Using PET-OMAD-S in UPET 0.3.1, we search for the share of F replaced by H at which the Young's modulus of LiF (rock salt) equals 124.0 GPa to within 3.0 GPa. Here the choice is limited: a run can be performed at 0, 33.3, 50, 83.3 and 100 %, and at no other setting.

The search opens with a run at 50 %, which gives 116.5 GPa. We are below the target and need a second point to see which way to go. At 83.3 % the calculation gives 101.2 GPa. A linear estimate from the last two runs places the target near 34 %. The nearest setting we can use is 33.3 %, and there the calculation gives 124.1 GPa. Since this is within the tolerance of the target, the search ends at this point.